The question here is which of 17 crystals of four elements has a degree of spin polarisation near the Fermi level of 42 %, within 4 %, where the degree of spin polarisation near the Fermi level is calculated with PBEsol in VASP 6.6.1 one candidate at a time. We already have the mean atomic mass for all candidates, and it is listed here.

```
candidate           mean atomic mass (u)
Ca2TiMnO6 (P4/mmm)                  27.9
FeMoBiP (P3m1)                      97.9
HfCoNiSi2 (I-4m2)                   70.5
Sr2RuPbO6 (I4/m)                    58.0
VPb2SbO6 (P4/mmm)                   68.3
Mg2VBiN4 (I-4m2)                    45.6
La2MnCoPb2 (P-4m2)                 134.3
Ba2VSbO6 (Pm)                       54.3
V2Pd3PtGe2 (Pm)                     95.2
EuAlPtGe2 (Imm2)                   103.9
EuZn2AlPt (Imm2)                   101.0
La2TiCoO6 (Fm-3m)                   48.1
Ca2TiCrO6 (P4/mmm)                  27.6
ScAlFe4N2 (P-6m2)                   40.4
EuAlGa2Pt (Imm2)                   102.7
Mn2AlGaGe2 (P4mm)                   58.6
HfVCoSi2 (I-4m2)                    68.9
```

Earlier results for crystals of four elements show that those with a higher mean atomic mass mostly have a lower degree of spin polarisation near the Fermi level, and this guides which candidate to try next.

The search begins with Ca2TiMnO6, at 99 %.

Because the result is too high, we choose V2Pd3PtGe2 next, whose mean atomic mass of 95.2 u is higher. Its value is 53 %.

The linear estimate from the last two results is a mean atomic mass of about 111.3 u, so we take EuAlPtGe2, whose mean atomic mass of 103.9 u is nearest among those left. It gives 44 %.

With this result the search is complete, as this crystal is the one we set out to find.